Among 13 crystals of four elements, the one with a shear modulus of 119.53 GPa, within 5.00 GPa, is sought. The shear modulus is calculated for one candidate at a time, with PET-OMAD-S in UPET 0.3.1.

Values of formation energy from earlier calculations are available for all candidates. They are shown here.

```
candidate	formation energy (eV/atom)
Cu2AuPdSn2 (Cmcm)	-0.203
Sc10GaInN12 (C2/m)	-1.727
Cu3Au3Sn5Bi (P3m1)	-0.112
Zn7HgTe2Se6 (Amm2)	-0.534
Sc2AlInN4 (P2/m)	-1.247
Cu2ZnSnS4 (I-42m)	-0.490
NbWSi2C4 (P3m1)	0.126
Sc2AlGaSe6 (R3)	-1.100
Ge4SnTe2S3 (R3m)	-0.213
SiGe4Sn8Pb3 (P3m1)	0.136
Zn2Cd3Se2S3 (Cm)	-0.657
BaLaAl2Si2 (P6mm)	-0.380
Sc2Al2InN5 (C2/m)	-1.257
```

The choice is guided by earlier results for crystals of four elements. In these, a higher formation energy mostly went with a lower shear modulus.

First, Sc10GaInN12 is calculated. The result is 137.43 GPa.

The result is too high. A higher formation energy is therefore sought. Sc2Al2InN5 is chosen (-1.257 eV/atom), and it gives 141.00 GPa.

Against the rule of thumb, Sc2Al2InN5 led away from the target. Clearly, the formation energy does not decide everything. Further candidates are tried. To lower the result, Sc2AlGaSe6 is chosen, whose formation energy is higher (-1.100 eV/atom). Its value is 27.23 GPa.

From a straight line through the last two results, about -1.227 eV/atom is expected for the formation energy. Sc2AlInN4 is nearest among those left, with -1.247 eV/atom. It gives 120.81 GPa.

This crystal meets the requirement. The search is finished after four runs.